# Controlling the volume per atom of SnSe (rock salt) with the strain along [001] under uniaxial stress: a worked exercise

Problem: at which strain along [001] under uniaxial stress does the volume per atom of SnSe (rock salt) reach 27.61 Å³, within 0.03 Å³? We answer this with calculations using PBE in the unnamed plane-wave code. The allowed settings are -1.5, -0.75, 0, +0.75 and +1.5 %, and no others.

At -1.5 %, the calculation gives 27.42 Å³.
Physics helps here: stretching a crystal usually gives it more volume. The current value is too low. So we move to 0 %. Its result is 27.77 Å³.
The linear estimate is -0.69 %. Of the available settings, -0.75 % is nearest. It yields 27.60 Å³.
This lies within the tolerance, so we are done.